The question here is the pressure at which Al3In3Sb4P2 (P3m1) attains a lattice parameter a of 4.356 Å, within 0.003 Å, and it is answered by calculations with MACE-MPA-0 in MACE. Runs could be performed at 0, 0.5, 1 and 2 GPa and at no other settings.

To begin with, a run at 0.5 GPa gives 4.364 Å. The value so far was too high. Since pressure usually shortens the lattice parameters, the next run moved to 2 GPa, which gave 4.327 Å. By a linear estimate from the last two runs, the target lies at about 0.82 GPa. At 1 GPa, the nearest setting available, the value is 4.351 Å. The search therefore ends without a match. Its closest result is 4.351 Å, obtained with 1 GPa. The target of 4.356 Å lies between the results for 0.5 GPa and 1 GPa, and a straight line through them would reach it at roughly 0.81 GPa.

Below, each of the runs described in this section is listed in the order in which it was made.

| pressure (GPa) | a (Å) |
|---|---|
| 0.5 | 4.364 |
| 2 | 4.327 |
| 1 | 4.351 |